# Search over pressure for a chosen longitudinal speed of sound of TiH2 (I4/mmm)

The question was at which pressure the longitudinal speed of sound of TiH2 (I4/mmm) would be 7.13 km/s, with a tolerance of 0.04 km/s. It was answered by runs with PBEsol in VASP. The available settings were limited to 0, 3, 6, 9 and 12 GPa, and no runs were made at other values.

The search began at 0 GPa, where the calculation gave 6.83 km/s. The value from the first run was too low, and that run had already used a setting at the limit of the range. This left settings on one side only. The run with 6 GPa gave 7.26 km/s. From the last two runs, a linear estimate placed the target at roughly 4.2 GPa. The nearest setting available was 3 GPa, which gave 7.05 km/s. 3 GPa and 6 GPa were neighbouring settings, and the target of 7.13 km/s lay between their results, but neither result was within the tolerance. The closer one came from 3 GPa, with 7.05 km/s. A straight line between the two results reached 7.13 km/s at about 4.1 GPa.

All runs were recorded in the table below, in the order in which they were carried out.

```
pressure (GPa)  longitudinal speed of sound (km/s)
0                                             6.83
6                                             7.26
3                                             7.05
```